This section searches for the share of C replaced by Ge that gives SiC (zinc blende) a lattice parameter a of 5.29 Å, with a tolerance of 0.06 Å. All runs use PET-OMat-S, as implemented in UPET. The available settings are limited to 0, 25, 75 and 100 %.

A first calculation at 0 % gives 4.38 Å. The value from the first run, at the end of the range, is too low. The search therefore continues on the one remaining side with 25 %, which yields 4.69 Å. The last two runs, joined by a straight line, point to about 73 %. At 75 %, the nearest available setting, the result is 5.28 Å. The result lies within the tolerance, so the search stops here.